# Searching crystals that contain holmium for a target volume per atom

Using PBE in VASP 6.6.1, we calculate the volume per atom of 12 crystals that contain holmium one by one until we find a value within 0.50 Å³ of 15.08 Å³. The mean atomic mass is already known for every candidate and is listed below.

| candidate | mean atomic mass (u) |
|---|---|
| Ho2MnGa9Ru4 (I4/mmm) | 88.5 |
| Ho5Mn3Co18B4 (P6/mmm) | 69.8 |
| Ho4FeAs (P4/mcc) | 131.7 |
| SmHoCr8Si2 (P6/mmm) | 65.6 |
| HoFe4C4 (P4_2/nmc) | 48.5 |
| Sm5Ho3Fe2Au2 (F-43m) | 146.0 |
| CsHoCoSe3 (Cmcm) | 98.9 |
| Ho2MnGa10 (I4/mmm) | 83.2 |
| Ho3CoSi2 (Pnma) | 101.6 |
| Ho4MnS7 (Cm) | 78.3 |
| Ho3Al2Fe6 (Im-3m) | 80.3 |
| HoMn9In2 (P6_3/mmc) | 74.1 |

In earlier results for crystals that contain holmium, candidates with a higher mean atomic mass mostly showed a larger volume per atom. That trend guides the selection here.

1. Starting with Ho2MnGa10, we obtain 19.16 Å³.
2. Since the value is too high, the next choice is Ho5Mn3Co18B4, whose mean atomic mass of 69.8 u is lower. It yields 12.60 Å³.
3. The last two results, joined by a straight line, indicate a mean atomic mass of about 74.9 u. The next candidate is therefore HoMn9In2, whose mean atomic mass of 74.1 u is closest, and the calculation gives 14.76 Å³.

This crystal meets the target of 15.08 Å³ within the tolerance, so it is the one we were looking for, found after three runs.